For NiP2 (C2/c), the biaxial strain in the (100) plane is sought that brings the mean nearest-neighbour distance to 2.1577 Å, within 0.0030 Å, using MACE-MPA-0+D3(BJ) calculations in MACE. Calculations are available only at -1.6, -0.8, 0, +0.8 and +1.6 %.

Run one, at 0 %: 2.1740 Å.

The current value is too high, and stretching a crystal usually moves its atoms apart. This points to -0.8 % as the next setting. It gives 2.1586 Å. This matches the target within the tolerance. The search ends here, after two runs.